I looked for the biaxial strain in the (11-20) plane that gives NbVCN (P3m1) a volume per atom of 10.132 Å³, allowing 0.030 Å³ either way. The calculations use PBE in Quantum ESPRESSO. The available runs cover -1.5, 0, +1.5 and +3 % and nothing in between.

At -1.5 % the result is 9.710 Å³. With the value too low, I used what is known from physics: stretching a crystal usually gives it more volume. That pointed me to 0 %, and the run gave 9.914 Å³.

A straight line through the last two runs reaches the target at about +1.6 %. The nearest setting available is +1.5 %, which gives 10.124 Å³. That is close enough, so no further runs were needed.

Below is the full set of runs mentioned above, from first to last.

```
strain (%)	volume per atom (Å³)
-1.5	9.710
0	9.914
1.5	10.124
```